Which of 8 crystals of three elements has a band gap of 7.051 eV, to within 0.200 eV? I answer it with LDA in CP2K 2026.2, one candidate after another. The structures come from an earlier relaxation with rVV10, not with the method used here.

The table below lists the mean atomic mass of each candidate, which is already known.

| candidate | structure | mean atomic mass (u) |
|---|---|---|
| H3CBr | P2_1/c | 18.99 |
| H3CCl | P2_1/c | 10.10 |
| GePbO2 | P4/nmm | 77.96 |
| InCuO | Pma2 | 64.79 |
| H3CF | P2_1/c | 6.81 |
| Sn2SeS | Amm2 | 87.11 |
| AlB2P3 | Amm2 | 23.59 |
| InCuS | Pma2 | 70.14 |

I let earlier results for crystals of three elements guide the choice. In those, the band gap is mostly smaller where the mean atomic mass is higher.

1. My first calculation is for H3CCl and gives 5.133 eV.
2. Too low, so I move to a lower mean atomic mass. H3CF has 6.81 u and comes out at 7.093 eV.

With 7.093 eV, H3CF meets the target. That takes two runs.